Data for MgF2 (fluorite): density against pressure

The pressure at which the density of MgF2 (fluorite) comes to 3.82 g/cm³, within 0.02 g/cm³, is sought. Calculations were performed with MACE-MPA-0 in MACE. No settings other than 0, 4, 8 and 16 GPa were considered in the calculations.

The first run, at 0 GPa, gives 3.37 g/cm³. The next run used 8 GPa, which gave 3.62 g/cm³. This setting was chosen on the side indicated by physics, since pressure raises the density and the preceding value was too low. By a linear estimate from the last two runs, the target lies at about 14.4 GPa. The run is made at the nearest available setting, 16 GPa, and gives 3.83 g/cm³. The target 3.82 g/cm³ is thereby reached within the tolerance, and no further runs were made.